Which of 12 crystals of two elements has a bulk modulus of 259.0 GPa, within 8.0 GPa? The bulk modulus is calculated for one candidate at a time, with SevenNet-0 in SevenNet 0.13.0. Earlier calculations report the volume per atom for all candidates. The values are collected in the following table.

| candidate | volume per atom (Å³) |
|---|---|
| RhSb3 (Im-3) | 25.8 |
| Ni5Cu3 (R-3m) | 11.1 |
| MgSe (rock salt) | 20.9 |
| Co3Pd (Cu3Au type) | 12.1 |
| TaPd (R-3m) | 16.7 |
| CdFe (P6/mmm) | 18.7 |
| TiB2 (P6/mmm) | 8.6 |
| Fe3Ni4 (C2/m) | 11.0 |
| Ni4N (R-3m) | 9.9 |
| TiCu3 (Cu3Au type) | 12.6 |
| Co3Rh (Cu3Au type) | 11.6 |
| Fe5Ni (Cmmm) | 11.4 |

Earlier results for crystals of two elements show a trend. Those with a larger volume per atom mostly have a lower bulk modulus. We use this to guide the choice.

For TiCu3, the first candidate, the calculated bulk modulus is 85.7 GPa. Too low. A crystal with a smaller volume per atom is next. TiB2 has 8.6 Å³ and gives 256.9 GPa. The result is close enough to the target of 259.0 GPa. This crystal is the answer, found after two runs.